### The biaxial strain in the (001) plane at which Si5C3 (P-43m) has the wanted mean nearest-neighbour distance

Which biaxial strain in the (001) plane puts the mean nearest-neighbour distance of Si5C3 (P-43m) at 1.970 Å, within 0.003 Å? Calculations with PBE in GPAW settle it. Runs are only available at -3, -1.5, 0, +1.5 and +3 %.

I started at +1.5 % and got 2.011 Å. Stretching a crystal usually moves its atoms apart. With the current value too high, that points to 0 %, and the run there gives 2.000 Å. A straight line through the last two runs reaches the target at about -4.1 %. The nearest available setting is -3 %, which gives 1.972 Å. Close enough to 1.970 Å, so that ends the search after three runs.

All runs, in the order they were made:

```json
[
  {"strain (%)": 1.5, "mean nearest-neighbour distance (Å)": 2.011},
  {"strain (%)": 0, "mean nearest-neighbour distance (Å)": 2.000},
  {"strain (%)": -3, "mean nearest-neighbour distance (Å)": 1.972}
]
```